# Finding the strain along [11-20] under uniaxial stress that gives CoAg (WC type) a chosen density

Calculations with MACE-MPA-0 in MACE determine the strain along [11-20] under uniaxial stress that brings the density of CoAg (WC type) to 9.460 g/cm³ within 0.005 g/cm³. Runs are possible only at -3, -2, -1 and 0 %.

Run 1 at 0 %: 9.403 g/cm³. As stretching a crystal usually lowers its density, a value that is too low points to -1 %. That run gives 9.431 g/cm³. By a straight line through the last two runs, the target lies at about -2.0 %. Run at -2 %, the nearest available: 9.462 g/cm³. That matches 9.460 g/cm³ within tolerance, and the search stops here, after three runs.